## Share of Ni replaced by Co required for a given formation energy of Al4Ni3Pt (P4/mmm)

Problem: find the share of Ni replaced by Co at which the formation energy of Al4Ni3Pt (P4/mmm) reaches -0.6816 eV/atom within 0.0030 eV/atom. The formation energy is calculated with PBE in Quantum ESPRESSO. Only the settings 0, 33.3, 66.7 and 100 % can be computed.

A first calculation at 66.7 % returns -0.6601 eV/atom. Too high. With one point the direction is undetermined, so the next run is at 0 %: -0.7026 eV/atom. A straight line through the two most recent runs puts the target at roughly 33 %. The next run uses 33.3 %, the closest possible setting, and yields -0.6824 eV/atom. The deviation from -0.6816 eV/atom is within the tolerance. The search is complete after three runs.